We looked for the biaxial strain in the (0001) plane at which the volume per atom of Sc2Ta2Al3 (P6/mmm) comes to 18.657 Å³, give or take 0.030 Å³. All runs were done with PET-OMat-S in UPET 0.3.1. The available runs cover -1, -0.5, 0, +0.5 and +1 %, and nothing in between or beyond.

We start at 0 %, which gives 18.363 Å³. The value so far is too low. Since stretching a crystal usually gives it more volume, the next setting to try is +1 %, which gives 18.677 Å³. That is within the tolerance, so the search stops here.